**Worked example: the pressure at which Cs2LiLaCl6 (Fm-3m) reaches a given lattice parameter a**

For Cs2LiLaCl6 (Fm-3m) we seek the pressure that brings its lattice parameter a to 10.32 Å, allowing a tolerance of 0.03 Å. The calculations are run with PET-OMat-S in UPET. The settings at which a run can be made are 0, 1, 2, 3 and 4 GPa, and none besides.

The first run, at 1 GPa, gives 10.67 Å. Our value is too high at this stage. Since pressure usually shortens the lattice parameters, the next setting to try is 2 GPa, and it gives 10.53 Å. Since the last step helped without reaching the target, we carry on to 3 GPa and find 10.42 Å. A straight line through the last two runs reaches the target at about 3.9 GPa. The nearest available setting is 4 GPa, which gives 10.32 Å. The target is reached at 4 GPa, where the value is 10.32 Å, after four runs.